The aim is the strain along [010] under uniaxial stress at which In2SiGeO7 (Cm) has a volume per atom of 12.398 Å³, to within 0.007 Å³. Calculations use PBEsol in VASP. Only the settings -2, -1, 0, +1 and +2 % are available for calculation, and no values in between can be run.

First, -1 %: the run gives 12.440 Å³. It is known that stretching a crystal usually gives it more volume. Because the current value is too high, the next run used -2 % and obtained 12.400 Å³. That result is within the tolerance, and the search stops after two runs.